The question here is simple: which pressure gives Sr2MgNb2PbO9 (P-3m1) a minimum direct gap of 3.09 eV, to within 0.01 eV? We answer it step by step with vdW-DF-cx calculations in SIESTA. Before these calculations, the crystal structures were relaxed with a different method, PBE. Runs are possible at 0, 5, 10, 15 and 20 GPa, and at no other settings in between or beyond these.

A first run at 0 GPa returns 2.95 eV. As the first run was made at an end of the range and fell short, there is just one direction left to explore. Trying 5 GPa gives 3.02 eV.

Using a linear estimate based on the last two runs, the target should lie at about 10.0 GPa. We try 10 GPa, the nearest available setting, which gives 3.09 eV. This is near enough to 3.09 eV, so we stop after three runs.